There are 11 films that contain hydrogen to choose from, and the aim is an ionisation energy of 7.175 eV, within 0.100 eV. Each candidate's ionisation energy is computed separately at the PBEsol level in VASP.

The table below lists the band gap of each candidate, taken from calculations carried out previously.

| candidate | crystal structure | film | band gap (eV) |
|---|---|---|---|
| NaLi2H3(10-10) | P-3m1 | 10.5 Å | 2.162 |
| SrCdSnH2(11-20) | P3m1 | 11.9 Å | 0.321 |
| LiAlH4(110) | P-43m | 11.3 Å | 3.578 |
| SiGe2H(001) | – | 10 Å, H-capped, H at the surface | 0.862 |
| CsKMnH6(110) | F-43m | 6.0 Å | 2.268 |
| LiH(110) | rock salt | 18.3 Å | 2.685 |
| Li2HCl(11-20) | R-3m | 15.0 Å | 3.671 |
| Sr2MgH5I(10-10) | – | 9 Å, I at the surface | 1.816 |
| LaAlH6(11-20) | R-3m | 12.9 Å | 2.136 |
| AlHO2(010) | Pnma | 5.7 Å | 4.410 |
| SrAlGeH(11-20) | P3m1 | 8.5 Å | 0.526 |

Among films that contain hydrogen, a larger band gap has generally gone together with a higher ionisation energy in earlier results. The search makes use of this.

The calculation for SrCdSnH2(11-20), the first candidate, yields 4.271 eV. This is too low, so a crystal with a larger band gap is taken next: LiAlH4(110), whose band gap is 3.578 eV. It gives 7.006 eV. Of the candidates not yet calculated, Li2HCl(11-20), with a band gap of 3.671 eV, lies nearest to the linear estimate of 3.779 eV. It gives 5.447 eV. The calculation for Li2HCl(11-20) runs counter to the rule of thumb and takes the result further from the target. Clearly, the band gap is not the whole story, and the search continues. The next candidate, AlHO2(010), has a larger band gap, namely 4.410 eV, since the last result was too low. Its value is 7.225 eV. As the value lies within the tolerance of the target, this crystal is the one sought, found after four runs.